Which of 11 crystals that contain bismuth has a band gap of 0.277 eV, within 0.040 eV? The band gap is calculated with HSE06 in VASP, one candidate at a time. The structures used here come from a prior relaxation with r2SCAN+D3(BJ).

The following table gives the mean atomic mass of each candidate, known before the search.

```
candidate         mean atomic mass (u)
BiI (P6_3/mmc)                  167.94
Tl2Pt4Bi3I3 (Cm)                183.06
Bi4Te3O3 (R3m)                  126.67
BiI (CsCl type)                 167.94
BiSbTe2Se (C2/m)                132.98
Bi4Sb2Te9 (C2/m)                148.52
Bi2Te3 (R-3m)                   160.15
Sc2BiSbTe6 (Pm)                 118.63
Bi4Te3S3 (R3m)                  131.49
BiSbS3 (C2/m)                    85.38
MnBi2Te4 (R-3m)                 140.47
```

For crystals that contain bismuth, earlier results link a higher mean atomic mass to a smaller band gap in most cases. Candidates are chosen with this in mind.

The calculation for Sc2BiSbTe6 comes first and yields 1.062 eV. The value is too high. The candidate Bi2Te3 has a higher mean atomic mass, 160.15 u, and its result is 0.785 eV. This is too high, so the next candidate has a higher mean atomic mass: Tl2Pt4Bi3I3, with 183.06 u. It gives 0.289 eV. The search ends with this crystal.